Which volume per atom brings CdSe (zinc blende) to the wanted pressure?

Our target is a pressure of 0.4 GPa for CdSe (zinc blende), within 0.2 GPa. We vary the volume per atom and calculate each setting with r2SCAN+D3(BJ) in VASP 6.6.1. At present the workflow accepts just the settings 27.784, 28.364, 29.521, 30.1 and 30.679 Å³.

Our first run uses 27.784 Å³ and returns 1.5 GPa. The result so far is too high. Since a smaller volume means a higher pressure, the search moves to 28.364 Å³, which gives 0.3 GPa. That meets the tolerance, and the search for 0.4 GPa ends here.